**Identification of a crystal with a given minimum optical phonon frequency among crystals of space group Cm**

Calculations with PET-MAD-S 1.6+D3(BJ) in UPET are used to find, among 9 crystals of space group Cm, one with a minimum optical phonon frequency of 24.13 cm⁻¹ within 4.00 cm⁻¹. Each calculation treats a single candidate. Values of the volume per atom are available for every candidate from prior calculations. They are given in the table.

| candidate | volume per atom (Å³) |
|---|---|
| SbP5 | 21.4 |
| AlGa3Bi2As2 | 26.7 |
| AlGaSe3 | 22.2 |
| W3Se2S4 | 18.7 |
| In2BiSbTe6 | 32.1 |
| Al2GaBN4 | 9.3 |
| BiSb3Te3Se3 | 30.3 |
| Al2Ga2InN5 | 11.6 |
| BiSb3Te3S3 | 29.1 |

For crystals of space group Cm, previous calculations indicate that the minimum optical phonon frequency is mostly lower where the volume per atom is larger. The candidates are selected on this basis.

AlGaSe3 is calculated first and gives 57.60 cm⁻¹. Since the value is too high, the search moves to a larger volume per atom and takes BiSb3Te3S3 (29.1 Å³), which yields 22.31 cm⁻¹. This is the crystal that was looked for, and the search stops here.